For B2AsN (P-4m2), we want the strain along [110] under uniaxial stress that gives a density of 4.70 g/cm³ within 0.01 g/cm³. Calculations with r2SCAN in GPAW 26.7.0 settle this. Runs are possible only at the following settings: -3, -1.5, 0, +1.5 and +3 %.

Our first run is at +1.5 %. It yields 4.75 g/cm³. The current result is too high. We know that stretching a crystal usually lowers its density, so we move to +3 %, and the value there is 4.71 g/cm³. That is within the tolerance, which ends the search after two runs.